Goal: a band gap of 2.115 eV for GaAlP2 (R3m), within 0.020 eV, by choice of biaxial strain in the (0001) plane. The runs are done with G0W0@PBE in VASP. These calculations start from structures relaxed with PBEsol. The choice of settings is limited to 0, +1.2, +2.4 and +3.6 %.

A first run at 0 % returns 2.212 eV.

The first result, taken at an end of the range, was too high. This leaves only one direction open. Running with +2.4 % gives 2.056 eV.

A straight line through the last two points hits the target at about +1.5 %. At +1.2 %, the closest available, we obtain 2.128 eV.

This meets the target of 2.115 eV within the tolerance, and the search stops.

For reference, the runs described so far appear below in the order they were made.

| strain (%) | band gap (eV) |
|---|---|
| 0 | 2.212 |
| 2.4 | 2.056 |
| 1.2 | 2.128 |